This brief records a search for the biaxial strain in the plane normal to [001] that brings the volume per atom of TiC (rock salt) to 9.96 Å³, to within 0.02 Å³, using r2SCAN as implemented in the unnamed plane-wave code. Calculations are available only at the following settings: -1.24, -0.84, -0.68, 0, +0.84 and +4.98 %.

The search begins at +4.98 %, which gives 10.93 Å³. At this stage the result is too high. It is known that stretching a crystal usually gives it more volume. The search therefore moves to 0 %, where the value is 10.14 Å³.

A linear estimate from the last two results places the target near −1.13 %. At −1.24 %, the closest setting available, the value is 9.95 Å³. The value is sufficiently close to the target of 9.96 Å³, and the search is complete after three runs.